Screening crystals that contain rhenium by maximum zone-centre phonon frequency without LO shift: a guide for beginners

Here we search among 14 crystals that contain rhenium for a crystal with a maximum zone-centre phonon frequency without LO shift of 260.39 cm⁻¹, give or take 20.00 cm⁻¹. Each candidate is calculated separately with SevenNet-0 in SevenNet.

For each candidate we also know the mean nearest-neighbour distance from previous calculations. These values are collected in the following table.

```
candidate   structure  mean nearest-neighbour distance (Å)
SrReF6           R-3m                               2.0681
Ba2TlReO6       Fm-3m                               2.2189
ReMoO6           P4mm                               1.8220
Fe2ReSi       Heusler                               2.4656
OsRe2B2        P4/mbm                               2.1478
BaReF6           R-3m                               2.0912
TiRe7            P2/m                               2.6677
NbRe2Mo          C2/m                               2.7313
GaPt2Re       Heusler                               2.7347
CoRe2B2        P4/mbm                               2.1193
Ba2MnReSb4      I-4m2                               3.0251
Fe8ReW3          P3m1                               2.4356
ReTeS           F-43m                               2.5030
TiReGe          P-62m                               2.5760
```

A helpful pattern comes from earlier results for crystals that contain rhenium: when the mean nearest-neighbour distance is larger, the maximum zone-centre phonon frequency without LO shift is mostly lower. We use this to decide where to look.

The first candidate is GaPt2Re, and the calculation gives a maximum zone-centre phonon frequency without LO shift of 81.12 cm⁻¹. Since the result is too low, the next candidate should have a smaller mean nearest-neighbour distance. ReTeS, at 2.5030 Å, gives 393.00 cm⁻¹. From a linear estimate based on the last two results, the target lies at a mean nearest-neighbour distance of about 2.6015 Å. Among those left, TiReGe is nearest (2.5760 Å) and gives 262.72 cm⁻¹. So this is the crystal we were looking for, with a result close enough to 260.39 cm⁻¹. The search took three runs.